I ask at which pressure the minimum optical phonon frequency of ZrHfSe2O2 (Pmm2) reaches 27.35 cm⁻¹, within 2.00 cm⁻¹, and answer it with PBEsol calculations in VASP. The available settings are limited to 2, 4, 6 and 8 GPa. No other settings can be run.

At 4 GPa the result is 44.10 cm⁻¹. Too high. To find the direction I need a second point, and at 8 GPa I obtain 58.79 cm⁻¹. Since the last step led away from the target, the next run is at 2 GPa, on the other side. It gives 28.10 cm⁻¹. With this value inside the tolerance, the search is complete after three runs.